Which of 10 crystals of two elements has a minimum direct gap of 1.80 eV, within 0.20 eV? Candidates are calculated one after another with PBE+D2, run in Quantum ESPRESSO. The geometries used here come from an earlier relaxation with PBEsol.

The mean atomic mass of each candidate is already known and is listed below.

<table>
<tr><th>candidate</th><th>structure</th><th>mean atomic mass (u)</th></tr>
<tr><td>ZnS</td><td>R3m</td><td>49</td></tr>
<tr><td>Si7Ge5</td><td>P3m1</td><td>47</td></tr>
<tr><td>RuSi</td><td>P2_13</td><td>65</td></tr>
<tr><td>Nb2O5</td><td>I4/mmm</td><td>38</td></tr>
<tr><td>Ge3N4</td><td>I-43d</td><td>39</td></tr>
<tr><td>AlAs</td><td>wurtzite</td><td>51</td></tr>
<tr><td>Nb2O5</td><td>Pbam</td><td>38</td></tr>
<tr><td>SiO2</td><td>P4_32_12</td><td>20</td></tr>
<tr><td>LiCl</td><td>rock salt</td><td>21</td></tr>
<tr><td>ZnS</td><td>zinc blende</td><td>49</td></tr>
</table>

Earlier results for crystals of two elements show that those with a higher mean atomic mass mostly have a smaller minimum direct gap. This was used to guide the choice.

First candidate: ZnS (zinc blende). Result: 2.22 eV.

The value lies above the target. A higher mean atomic mass is therefore sought, and AlAs, at 51 u, gives 1.76 eV.

This crystal matches the target, so the search is stopped. Total: two runs.